Setting the minimum direct gap of GaAlN2 (P3m1) with the biaxial strain in the (0001) plane: a worked example

Here is our question. At which biaxial strain in the (0001) plane does the minimum direct gap of GaAlN2 (P3m1) reach 2.67 eV, within 0.01 eV? We answer it with PBE+D3 calculations in PySCF. The structures used here were not relaxed with the same method. They were relaxed beforehand with PBE. Only the following settings can be chosen for a run: -2, -1, 0, +1 and +2 %.

Let us start with 0 %. The result is 2.62 eV. The target is higher than this. With only one run, the direction is unknown. So we also calculate at +1 %, which yields 2.57 eV.

A linear estimate from the last two runs points to about -1.0 %. We cannot use that exact value. The closest setting is -1 %, and it gives 2.65 eV. The result got closer to the target. It still has not reached it. We go on to -2 % and get 2.67 eV. This result is within the tolerance. No more runs are needed.

Let us gather all the runs in one place. The table below shows them in the order they were made.

```
strain (%),minimum direct gap (eV)
0,2.62
1,2.57
-1,2.65
-2,2.67
```